# Finding the pressure at which SiGeSn2O8 (Cmmm) reaches a set mean nearest-neighbour distance

The task is to find the pressure at which SiGeSn2O8 (Cmmm) has a mean nearest-neighbour distance of 1.844 Å, within 0.001 Å. The runs use PBEsol in VASP 6.6.1. Results can be obtained for 0, 2, 4 and 8 GPa, and for no other settings.

Run one is made at 0 GPa and gives 1.865 Å. So far the result is too high, and pressure usually brings the atoms closer together. This points to 4 GPa as the next setting. It gives 1.854 Å. By a linear estimate from the last two runs, the target lies near 7.6 GPa. The closest setting available, 8 GPa, gives 1.844 Å. That result is close enough to the target of 1.844 Å, and the search stops after three runs.